For W2Se3S (P-6m2), we seek the strain along [11-20] under uniaxial stress giving a minimum direct gap of 1.080 eV, with a tolerance of 0.009 eV, from PBE+D3(BJ) calculations carried out in GPAW 26.7.0. Calculations are available only at -3, -2, -1 and 0 %.

The calculation at 0 %, the starting point, gives 1.021 eV. Because the first run, at the end of the range, produced a value below the target, the search continued on the only side left. The run at −2 % gave 1.136 eV. The linear estimate from the last two runs places the target near −1.0 %. We run at −1 %, the closest available setting, and obtain 1.077 eV. The target of 1.080 eV is thus met within the tolerance, and the search stops here.